This protocol describes a search through 13 crystals that contain indium for a longitudinal speed of sound of 3.9 km/s, within 0.1 km/s. The candidates are calculated one by one with MACE at the MACE-MPA-0 level. The table below lists the mean atomic mass of each candidate, which is already known.

| candidate | structure | mean atomic mass (u) |
|---|---|---|
| Al2In3As5 | Imm2 | 77 |
| Al2In2Sb2PN | P3m1 | 72 |
| In3Te4 | Fd-3m | 122 |
| InAg7O4 | C2/m | 78 |
| GaIn4Sb5 | Imm2 | 114 |
| In2PCl | Pmn2_1 | 74 |
| Ga3InSbAs2P | Pm | 78 |
| AlGaInSb3 | P-4m2 | 96 |
| TiInO3 | R3c | 42 |
| GaIn5Sb3As3 | Cm | 103 |
| ScIn3O6 | R3 | 49 |
| AlInBi2 | R-3m | 140 |
| AlGaInAs3 | P3m1 | 73 |

Earlier results for crystals that contain indium show that those with a higher mean atomic mass mostly have a lower longitudinal speed of sound. This guides the choice of the next candidate. The first candidate is AlInBi2. Its longitudinal speed of sound comes out as 2.7 km/s. Too low. The next candidate should have a lower mean atomic mass, so we take GaIn4Sb5, whose mean atomic mass is 114 u. Result: 3.5 km/s. Linear estimate from the last two points: a mean atomic mass of about 101 u. The closest remaining candidate is GaIn5Sb3As3, at 103 u, and it yields 3.6 km/s. A straight line through the last two results puts the target at a mean atomic mass of about 70 u. Of the remaining candidates, Al2In2Sb2PN (72 u) comes nearest. It gives 4.3 km/s. A straight line through the two latest points gives a mean atomic mass of about 90 u. The nearest candidate left is AlGaInSb3 (96 u), which gives 3.9 km/s. Hence this crystal is the one we set out to find, and the search ends.